At which biaxial strain in the (001) plane does the volume per atom of SiSn3C4 (P-43m) reach 14.447 Å³, within 0.040 Å³? Calculations with optB86b-vdW in VASP answer this. Each run must use one of the following settings: -2.4, -1.2, 0, +1.2 and +2.4 %.

The search starts at 0 % with a result of 14.654 Å³.

It is known that stretching a crystal usually gives it more volume. As the value so far is too high, -2.4 % is chosen next and yields 14.249 Å³.

The linear estimate from the last two runs is about -1.2 %. The next run uses the nearest available setting, -1.2 %, and gives 14.456 Å³.

This is within the tolerance, so the search ends.